**Target electron affinity within films that contain sodium**

Using PBEsol in GPAW 26.7.0, candidates from 15 films that contain sodium are calculated one after another until one has an electron affinity of 0.96 eV, within 0.10 eV.

For each candidate, the band gap from earlier calculations is as follows.

```
candidate,crystal structure,film,band gap (eV)
NaSc2AgO4(010),C2/m,8.0 Å,2.614
Na2Li2TeSe(11-20),R3m,9.4 Å,2.251
NaAs(100),P2_12_12_1,5.9 Å,0.309
NaLiAl2Se4(010),C222_1,9.6 Å,1.124
Na2SO4(010),Fddd,7.3 Å,4.310
NaBiS2(11-20),R-3m,4.0 Å,2.278
KNaF2(11-20),R-3m,8.7 Å,4.842
NaSi2(001),P4_132,6.4 Å,0.193
NaBH4(001),P4_2/nmc,14.5 Å,5.812
NaLi5P2(11-20),P3m1,8.6 Å,0.991
Na4H2ICl(11-20),–,"7 Å, I at the surface",3.288
Na3LiS4(11-20),P-6m2,8.6 Å,1.254
Na4SnS4(001),P-42_1c,13.9 Å,2.064
NaHO(010),P2_1/m,8.4 Å,2.733
NaC(110),I4_1/acd,7.1 Å,3.308
```

Guide for films that contain sodium, from earlier results: a larger band gap mostly comes with a smaller electron affinity.

Calculated first, Na2SO4(010) has an electron affinity of 2.03 eV. The result exceeds the target, so the search moves to a larger band gap: NaBH4(001) (5.812 eV) yields 0.90 eV. NaBH4(001) meets the target with 0.90 eV, after two runs.